This page records a search among 11 crystals of two elements for a minimum direct gap of 1.507 eV (tolerance 0.200 eV). Each candidate was calculated individually with optB86b-vdW as implemented in VASP. Structural relaxation was carried out beforehand with r2SCAN, and the resulting structures were used without further change. Each candidate is listed below together with its known mean atomic mass.

| candidate | structure | mean atomic mass (u) |
|---|---|---|
| Ga4Br7 | R-3m | 76.20 |
| Si7Ge | R3m | 33.65 |
| BiO2 | C2/c | 80.33 |
| SiO2 | P6_222 | 20.03 |
| ZnTe | zinc blende | 96.49 |
| Al2O3 | Cmcm | 20.39 |
| SiGe5 | P3m1 | 65.21 |
| ZnS | wurtzite | 48.72 |
| SiO2 | P3_221 | 20.03 |
| OsS2 | Pnnm | 84.78 |
| AlN | wurtzite | 20.49 |

In earlier results for crystals of two elements, crystals with a higher mean atomic mass have mostly shown a smaller minimum direct gap. This observation is used to choose among the candidates.

A first calculation on OsS2 yields 0.798 eV. The value lies below the target. Ga4Br7, whose mean atomic mass is lower at 76.20 u, is therefore calculated next and gives 2.074 eV. Linear estimate from the last two results: a mean atomic mass of about 80.01 u. The closest remaining candidate is BiO2, at 80.33 u. It gives 1.411 eV. This crystal meets the target within the tolerance and is the one sought.